This section identifies which of 12 films that contain zinc reaches an ionisation energy of 5.02 eV to within 0.05 eV. Each candidate is calculated in turn with r2SCAN in GPAW. Earlier calculations give the band gap for every candidate, as listed in the following table.

| candidate | crystal structure | film | band gap (eV) |
|---|---|---|---|
| Zn2HgTe3(11-20) | P3m1 | 4.4 Å | 2.197 |
| ZnSnAs2(110) | I-42d | 8.3 Å | 0.695 |
| ZnCdSe2(010) | Pmc2_1 | 21.6 Å | 1.575 |
| Zn3SeS2(11-20) | P3m1 | 3.9 Å | 3.208 |
| Zn2CdS3(100) | Cmc2_1 | 11.9 Å | 2.701 |
| ZnHgTeS(11-20) | P3m1 | 8.6 Å | 1.560 |
| Zn2TeS(11-20) | R3m | 4.0 Å | 3.149 |
| ZnCdTeSe(11-20) | R3m | 6.4 Å | 1.948 |
| ZnHgSeS(11-20) | R3m | 6.0 Å | 1.763 |
| ZnCdSeS(010) | Pmc2_1 | 14.1 Å | 1.860 |
| SrZn2N2(11-20) | P-3m1 | 3.6 Å | 0.657 |
| ZnHgTeSe(11-20) | P3m1 | 10.8 Å | 1.192 |

For films that contain zinc, earlier results indicate that the ionisation energy is mostly higher where the band gap is larger. This trend guides the search.

Zn3SeS2(11-20) is calculated first and gives an ionisation energy of 6.24 eV. Since the result exceeds the target, the next candidate has a smaller band gap. This is ZnCdTeSe(11-20) (1.948 eV), which gives 5.68 eV. This is above the target, so a crystal with a smaller band gap is next: ZnHgTeSe(11-20), with 1.192 eV. It gives 5.57 eV. The value is too high. We therefore turn to SrZn2N2(11-20), whose band gap is smaller at 0.657 eV, and obtain 3.12 eV. To raise the result, we select ZnSnAs2(110), with a larger band gap of 0.695 eV. Its value is 5.11 eV. No untried candidate has a band gap in the interval from 0.657 eV to 0.695 eV, which is where the results and the search rule locate the wanted crystal. The search therefore stops here. The nearest result was that of ZnSnAs2(110), 5.11 eV.